### Searching among crystals that contain lead for a prescribed maximum zone-centre phonon frequency without LO shift

Calculations with PBEsol in VASP 6.6.1 are performed on one candidate at a time to find which of 10 crystals that contain lead has a maximum zone-centre phonon frequency without LO shift of 628.81 cm⁻¹, within 30.00 cm⁻¹.

Values of the mean nearest-neighbour distance are available from earlier calculations for all candidates and are collected in the table below.

```
candidate,mean nearest-neighbour distance (Å)
Au2Pb (cubic Laves),2.9728
ZnPbSe2 (R-3m),2.7681
YPbBi2 (P4/mmm),3.3648
VPbNO2 (P4/mmm),2.0755
Ta2PbBi2O9 (I4/mmm),2.1086
SnPb3Se4 (Pm-3m),3.0345
Sr2PbO4 (I4/mmm),2.1876
MgPbO2 (P4/nmm),2.1547
HfPbO3 (R3m),2.1077
Si3PbC4 (P3m1),1.9146
```

Among crystals that contain lead, a larger mean nearest-neighbour distance has been found in earlier results to go mostly with a lower maximum zone-centre phonon frequency without LO shift, and the selection was guided accordingly.

For Au2Pb, the first crystal calculated, the maximum zone-centre phonon frequency without LO shift comes out as 184.99 cm⁻¹. The value is too low, and Sr2PbO4, having a smaller mean nearest-neighbour distance of 2.1876 Å, is therefore examined. It gives 632.28 cm⁻¹. This crystal is therefore the one that was sought, and the search was concluded after two runs.